At which biaxial strain in the (001) plane does the volume per atom of MgZnCd2S4 (Pm) reach 23.052 Å³, within 0.040 Å³? We answer this with PBEsol calculations in VASP. The workflow accepts only -1.2, 0, +1.2 and +2.4 % as settings, so the answer has to come from this list.

Starting at 0 %, we obtain 22.791 Å³. The current value is too low. Physics tells us that stretching a crystal usually gives it more volume. On that basis we pick +2.4 % next and get 23.294 Å³. A straight line through the last two points meets the target at roughly +1.2 %. At +1.2 %, the nearest setting, we get 23.042 Å³. This meets the target of 23.052 Å³ within the tolerance, which ends the search after three runs.